This search goes through 14 crystals that contain silicon to find a band gap of 4.40 eV within 0.20 eV. The calculations use LDA in GPAW, one candidate at a time.

The table below gives the mean nearest-neighbour distance of each candidate. All values come from earlier calculations.

| candidate | mean nearest-neighbour distance (Å) |
|---|---|
| SiGe9 (R3m) | 2.42 |
| RuSi (CsCl type) | 2.51 |
| ZrTiTa2Si4 (Pmm2) | 2.59 |
| GeSiC2 (Cm) | 1.89 |
| MgSiN2 (Pna2_1) | 1.82 |
| TiNiSi (half-Heusler) | 2.37 |
| Si2Ge2SnC (Imm2) | 2.10 |
| Ta3Co3Si2Ge (P-6) | 2.41 |
| NiPd3Si8 (Cmmm) | 2.39 |
| SiGe2 (Pmn2_1) | 2.39 |
| ZrSiO4 (F-43m) | 1.67 |
| YPd2Si2 (I4/mmm) | 2.51 |
| SiGe (P-6m2) | 2.37 |
| ZnCu2SiSe4 (I-42m) | 2.33 |

Earlier results for crystals that contain silicon show that those with a larger mean nearest-neighbour distance mostly have a smaller band gap. This guides the choice among the candidates.

The first candidate is RuSi, with a band gap of 0.00 eV. Since the value is too low, MgSiN2 is taken next for its smaller mean nearest-neighbour distance of 1.82 Å. The result is 4.33 eV. This crystal is the one that was sought. Its value matches the target of 4.40 eV within the tolerance.